The search covers 10 crystals that contain manganese, and ends when a candidate with a density of 7.611 g/cm³, within 0.200 g/cm³, is found. Each PBEsol calculation is done in VASP.

For each candidate, the mean atomic mass is known in advance:

| candidate | structure | mean atomic mass (u) |
|---|---|---|
| Ti2MnFe9N3 | P-3m1 | 46.4 |
| MnMoO4 | Cmmm | 35.8 |
| Mn2GaAu | P4/mmm | 94.1 |
| MnCoPd6 | P4/mmm | 94.0 |
| MnPbO4 | Cmmm | 54.4 |
| Mn2Co2N | P4/mmm | 48.3 |
| MgMn3C | Pm-3m | 40.2 |
| Mn3WO6 | R3 | 44.5 |
| Mn2NiHg3 | P4/mmm | 128.4 |
| MnCoNi2 | F-43m | 57.8 |

For crystals that contain manganese, previous results suggest that the density is mostly higher when the mean atomic mass is higher, and the candidates are chosen with this in mind.

The first calculation, for Mn2Co2N, gives a density of 7.992 g/cm³.

Too high, so Mn3WO6 is chosen next for its lower mean atomic mass of 44.5 u. Its result is 6.741 g/cm³.

This is too low, so a crystal with a higher mean atomic mass is tried next: Ti2MnFe9N3, whose mean atomic mass is 46.4 u. It gives 7.615 g/cm³.

That matches the target of 7.611 g/cm³, and the search stops after three runs.